To find which of 12 crystals of space group P-43m has an estimated Vickers hardness of 36.6 GPa within 1.0 GPa, I calculated the candidates one by one with PBEsol in VASP.

From earlier calculations, I have the following values of bulk modulus for the candidates.

| candidate | bulk modulus (GPa) |
|---|---|
| B4AsN3 | 269.6 |
| Al3BAs4 | 83.0 |
| Ga4Sb3As | 55.1 |
| AlB3N4 | 317.3 |
| Al3GaSb4 | 53.5 |
| Al3InSb4 | 51.0 |
| Si4Ge3Sn | 74.8 |
| Al3GaP4 | 86.5 |
| SiGe3C4 | 194.9 |
| Si4GeSn3 | 65.2 |
| AlGa3Sb4 | 52.9 |
| Si4Ge3C | 99.8 |

Earlier results for crystals of space group P-43m show that those with a higher bulk modulus mostly have a higher estimated Vickers hardness. I used this to guide the choice of the next candidate.

1. The estimated Vickers hardness of SiGe3C4, the first candidate, is 24.1 GPa.
2. To raise the result, I turned to B4AsN3, which has a higher bulk modulus of 269.6 GPa. Its result is 35.7 GPa.

This crystal is therefore the one I was looking for.